We want the strain normal to the plane of MgSiAsP (R3m) to equal 1.8 %, within 0.2 %. The setting we vary is the biaxial strain in the (0001) plane. Each run is a PBEsol calculation in GPAW. Keep in mind that only a few settings are available. They are -3, -1.5, +1.5 and +3 %.

First we try -1.5 %. We obtain 0.9 %. The current value is too low. Here the physics helps, since a crystal that is stretched in a plane usually gets thinner across it. The next setting is therefore -3 %. It gives 1.8 %. That is what we wanted. The target of 1.8 % is reached within the tolerance, and the search ends after two runs.